## Finding the thickness of a film with (110) faces at which Al4CoPtRu2 (P4/mmm) has the desired surface energy

At what thickness of a film with (110) faces does the surface energy of Al4CoPtRu2 (P4/mmm) reach 1.848 J/m², within 0.002 J/m²? This is determined by calculations with PET-OMat-S in UPET. Runs may be made at 4.2, 6.3, 8.4 and 10.5 Å. No other settings are possible.

A first run is made at 8.4 Å. It gives 1.853 J/m². This is too high. One run does not show which direction to take, so a second run is made at 6.3 Å. It gives 1.864 J/m².

The change moved away from the target. A run on the other side, at 10.5 Å, gives 1.849 J/m². This agrees with the target of 1.848 J/m² within the tolerance. The search stops.